So we have 12 indium-doped crystals that contain carbon to pick from. Target substitution energy: 4.57 eV, tolerance 0.20 eV. Calculations are r2SCAN in VASP 6.6.1, one crystal at a time.

The table below shows the distance to the site's neighbours for each candidate. We have these from earlier calculations.

```
candidate	crystal structure	defect	mean distance to neighbours (Å)
Si7Ge2C3	Cm	In-doped, cell of 36 atoms	2.4787
Si5C3	P-43m	In-doped, cell of 32 atoms	2.3730
GeC	R3m	In-doped, cell of 30 atoms	2.1708
Si3Ge3SnC	Pmm2	In-doped, cell of 32 atoms	2.6221
CdSiTeC	R3m	In-doped, cell of 28 atoms	2.2308
V2AlC	P6_3/mmc	In-doped, cell of 32 atoms	2.8408
CuBC4N4	P-43m	In-doped, cell of 40 atoms	2.0686
Si3Sn2C	P3m1	In-doped, cell of 24 atoms	2.6517
TaSiC2	P3m1	In-doped, cell of 36 atoms	2.2204
SnGeSiC	P6_3mc	In-doped, cell of 32 atoms	2.5284
Ge4SnC	P3m1	In-doped, cell of 24 atoms	2.5807
GeCS4	I-4	In-doped, cell of 30 atoms	2.4831
```

Here is a useful trend. Among indium-doped crystals that contain carbon, when the distance to the site's neighbours is larger, the substitution energy is mostly lower. Earlier results show this. We follow it.

The first run is In-doped Si3Ge3SnC, and it gives -0.19 eV. Below target. Next is In-doped CuBC4N4, whose distance to the site's neighbours is smaller, at 2.0686 Å. We get 4.61 eV. That matches 4.57 eV. This is the one. It took two runs.